The volume per atom of ZrHfNbN3 (I4mm) as a function of the biaxial strain in the (110) plane

To find the biaxial strain in the (110) plane for which the volume per atom of ZrHfNbN3 (I4mm) equals 10.88 Å³ within 0.04 Å³, we run a series of PBEsol calculations in VASP 6.6.1. Runs are only possible at the following settings: -2, -1, 0, +1 and +2 %.

Our first run is at 0 % and gives 11.23 Å³. It is well established that stretching a crystal usually gives it more volume. With the current value too high, the sensible next choice is −1 %, and it yields 11.05 Å³. A linear estimate through the two most recent results points to about −1.9 %. At −2 %, the nearest setting available, we get 10.87 Å³. That is within the tolerance, so the search stops here.